The question is this. At what pressure does the lattice parameter c of GeO2 (rutile) reach 2.905 Å, within 0.001 Å? We answer it with PBE calculations in GPAW 26.7.0. Bear in mind that the runs are limited to 0, 1.5, 3 and 6 GPa.

The first run is at 0 GPa. It gives 2.911 Å. The result so far is too high. Physics gives a guide here: pressure usually shortens the lattice parameters. Following it, we choose 3 GPa and obtain 2.905 Å. The result falls within the tolerance. No further runs are needed.